### Finding the pressure that gives VWN2 (Pmm2) a set lattice parameter c

The task: find the pressure that gives VWN2 (Pmm2) a lattice parameter c of 4.80 Å, within 0.01 Å. We calculate with PET-MAD-S 1.6 in UPET. The runs exist for 0, 2.5, 5 and 10 GPa, and for no other settings.

The first run, at 0 GPa, gives 4.85 Å. Our current result is too high. Because pressure usually shortens the lattice parameters, we choose 5 GPa next. That run gives 4.83 Å. Fit a straight line to the last two points. It predicts the target at about 12.5 GPa. At 10 GPa, the nearest setting, we obtain 4.80 Å. Target met: 10 GPa yields 4.80 Å. This takes three runs.